Using MACE-MPA-0 in MACE, we calculate the shear modulus of 14 crystals of four elements one at a time until one comes to 47.1 GPa, within 3.0 GPa.

From earlier calculations, the candidates have these values of volume per atom:

<table>
<tr><th>candidate</th><th>volume per atom (Å³)</th></tr>
<tr><td>Hf2TeSO2 (P2_1)</td><td>16.770</td></tr>
<tr><td>Ba3ZrHf2O9 (Cmmm)</td><td>15.054</td></tr>
<tr><td>Si4GeC3O16 (C2)</td><td>11.856</td></tr>
<tr><td>Pb4Te2SeS (C2/m)</td><td>32.016</td></tr>
<tr><td>Sc4PdPt3Sb4 (P-43m)</td><td>21.588</td></tr>
<tr><td>Ba2MgTeO6 (Fm-3m)</td><td>14.036</td></tr>
<tr><td>BaCdSO (Cmcm)</td><td>22.453</td></tr>
<tr><td>CdSiH2O4 (Pm)</td><td>8.617</td></tr>
<tr><td>GaIn5As5N (Cm)</td><td>25.987</td></tr>
<tr><td>CrFeB7C (Pm)</td><td>7.131</td></tr>
<tr><td>HfTiWC (R3m)</td><td>15.129</td></tr>
<tr><td>CaAlCuSb2 (P3m1)</td><td>26.495</td></tr>
<tr><td>BaSrRu2O6 (Fm-3m)</td><td>13.024</td></tr>
<tr><td>TiSiPb2O6 (Fm-3m)</td><td>11.557</td></tr>
</table>

Earlier results for crystals of four elements show that those with a larger volume per atom mostly have a lower shear modulus. This guides the choice of the next candidate. We calculate Ba3ZrHf2O9 first and obtain 92.9 GPa. To bring the value down, we pick BaCdSO, whose volume per atom of 22.453 Å³ is larger. This yields 18.8 GPa. The linear estimate from the last two results places the target near a volume per atom of 19.627 Å³. The closest remaining candidate is Sc4PdPt3Sb4, at 21.588 Å³, which yields 46.7 GPa. Since the result lies within the tolerance, this is the crystal sought and no further candidates need checking.